**Screening crystals that contain zinc for a wanted elastic constant C44**

The question is which of 17 crystals that contain zinc reaches an elastic constant C44 of 36 GPa, to within 3 GPa. Each candidate is calculated in turn using SevenNet-l3i5 in SevenNet 0.13.0.

The mean nearest-neighbour distance of each candidate is known from earlier calculations and is listed in the table below.

```
candidate       structure  mean nearest-neighbour distance (Å)
HfZnIn2O6             R-3                                2.111
Zn2WGeO6               R3                                1.936
MgZnF4            P-42_1m                                2.023
ZnSe          zinc blende                                2.486
ScZn2AuPd4           R-3m                                2.705
HfZnO3                R3c                                2.005
CaZnCd2O4            P3m1                                2.145
ZnTe               P6_422                                2.716
Mg2ZnCdO4          P4/mmm                                2.226
Zn5Cd3S8             P3m1                                2.413
ZnCd2S3             I-4m2                                2.474
ZnO             rock salt                                2.169
Mg2Zn3TeSe4           R3m                                2.538
MgZnSiGeP4            I-4                                2.324
MgHf2ZnO6              R3                                2.049
ZnCuAs       half-Heusler                                2.558
LiZn2Tl            I4/mmm                                2.872
```

The choice was guided by earlier results for crystals that contain zinc, among which those with a larger mean nearest-neighbour distance mostly have a lower elastic constant C44.

ZnSe is calculated first, with a result of 30 GPa. The result is below the target, so we choose a crystal with a smaller mean nearest-neighbour distance, namely Zn5Cd3S8 (2.413 Å). It gives 17 GPa. Zn5Cd3S8 moves the result away from the target instead of closer, so other factors besides the mean nearest-neighbour distance matter. The search goes on. Since the value is too low, the next candidate is ZnO, with a smaller mean nearest-neighbour distance of 2.169 Å. Its result is 76 GPa. A straight line through the last two results suggests a mean nearest-neighbour distance near 2.334 Å. Of those remaining, MgZnSiGeP4 (2.324 Å) is closest, and it gives 38 GPa. This crystal meets the target within the tolerance, which ended the search after four runs.